# Computational screening of crystals of three elements by band gap

One at a time, 8 crystals of three elements are calculated with r2SCAN+D3(BJ) in VASP until one gives a band gap of 0.52 eV within 0.08 eV. Before the present calculations, each structure was relaxed with HSE06. The table below lists the known mean atomic mass of every candidate.

```
candidate,structure,mean atomic mass (u)
CdCN2,R-3m,38.11
AlInP2,I-42d,50.94
Ga2SbP,Pmc2_1,73.05
AlSiP3,Pnma,29.60
CuInS2,I-42d,60.62
Ga4SbP3,P6_3mc,61.70
SrSnO3,I4/mcm,50.87
HgCN2,R-3m,60.15
```

For crystals of three elements, earlier results show that a higher mean atomic mass mostly goes with a smaller band gap. This trend guides the choice of the next candidate.

For Ga4SbP3, the first candidate, the calculated band gap is 0.86 eV. Next is Ga2SbP, whose mean atomic mass of 73.05 u is higher. Its result is 0.50 eV. Since this agrees with the target of 0.52 eV, the search ends with this crystal.